Looking through crystals of two elements for a target electronic permittivity

You wanted to know which of the 13 crystals of two elements has an electronic permittivity of 4.31, within 0.20. Since the electronic permittivity has to be calculated for one candidate at a time, I ran them one after another with LDA in Quantum ESPRESSO. Before these calculations, the structures were relaxed with r2SCAN.

Earlier calculations give the band gap for every candidate, and I have collected these in the following table.

| candidate | band gap (eV) |
|---|---|
| MgO (wurtzite) | 3.5 |
| BeO (wurtzite) | 7.7 |
| AlN (zinc blende) | 3.2 |
| LiO (P6_3/mmc) | 2.1 |
| Mg2C3 (Pnnm) | 1.6 |
| ZnO2 (Pa-3) | 2.2 |
| SiC (zinc blende) | 1.3 |
| TiO2 (I4_1/amd) | 2.0 |
| Y2O3 (P-3m1) | 4.1 |
| AlP (zinc blende) | 1.5 |
| GaN (wurtzite) | 2.0 |
| Ge3N4 (I-43d) | 1.9 |
| LiCl (rock salt) | 6.1 |

Since earlier results for crystals of two elements show that a larger band gap mostly comes with a lower electronic permittivity, I let this guide the choice. To begin with I took AlP, which gave 8.41. Since the result was above the target, I moved to LiCl, with a larger band gap of 6.1 eV, and got 3.06. Being too low, the result pointed to a crystal with a smaller band gap. That was Y2O3, at 4.1 eV, with a result of 4.47. This is therefore the crystal the search was meant to find, reached after three runs.